Which of these 8 crystals of space group Pnma has a minimum direct gap of 6.42 eV, within 0.20 eV? We calculate the minimum direct gap with WC in FLEUR MaX-R8.1, one candidate at a time. The structures used here had already been relaxed with another method, PBE.

Here are the candidates together with their known mean atomic mass.

| candidate | mean atomic mass (u) |
|---|---|
| LaInO3 | 60.35 |
| SrCaSi | 51.93 |
| InBiO3 | 74.36 |
| CaH2 | 14.03 |
| Na2Te | 57.86 |
| LaF3 | 48.98 |
| SnS | 75.38 |
| YF3 | 36.48 |

Earlier results for crystals of space group Pnma show that those with a higher mean atomic mass mostly have a smaller minimum direct gap. We use this to guide the choice. The first candidate is InBiO3, and its minimum direct gap comes out as 2.36 eV. Too low. We therefore choose YF3, with a lower mean atomic mass of 36.48 u, and obtain 7.56 eV. A straight line through the last two results puts the target at a mean atomic mass of about 44.78 u. Of the candidates left, LaF3 comes nearest, with 48.98 u, and it gives 6.28 eV. So this crystal fits the target within the tolerance, and we stop here.